For Si3SnC4 (P3m1), the biaxial strain in the (0001) plane was varied to bring the band gap to 1.33 eV, within 0.01 eV. Each run was a PBE calculation in FLEUR. We were able to run the calculations at 0, +0.75, +1.5 and +2.25 % and at no other settings.

The first setting tried was 0 %, and the result was 1.09 eV. Since the first run had been at the end of the available settings and its value was too low, the remaining candidates all lay on one side. Running +1.5 % next gave 1.26 eV. A straight line through the last two runs reached the target at about +2.12 %. The nearest available setting was +2.25 %, which gave 1.33 eV. This was within the tolerance of the target, so the search ended.

For reference, the runs from this section were collected in the following table in the order they were made.

| strain (%) | band gap (eV) |
|---|---|
| 0 | 1.09 |
| 1.5 | 1.26 |
| 2.25 | 1.33 |